### Adjustment of biaxial strain in the (010) plane to reach a set mean nearest-neighbour distance for TiTaSi2 (P-6m2)

The question was at which biaxial strain in the (010) plane the mean nearest-neighbour distance of TiTaSi2 (P-6m2) would be 2.6217 Å, with a tolerance of 0.0020 Å. It was answered by runs with PBEsol in VASP. The available settings were limited to -3.6, -2.4, -1.2 and 0 %, and no runs were made at other values.

At 0 %, the starting point, the result was 2.6479 Å. -1.2 % was tried next and gave 2.6335 Å. It had been chosen because the value was too high and because stretching a crystal usually moves its atoms apart.

A straight line through the last two runs reached the target at about -2.2 %. The nearest available setting, -2.4 %, gave 2.6218 Å. This met the tolerance, and the search stopped after three runs.

The runs were entered in the following table in the order in which they were performed.

| strain (%) | mean nearest-neighbour distance (Å) |
|---|---|
| 0 | 2.6479 |
| -1.2 | 2.6335 |
| -2.4 | 2.6218 |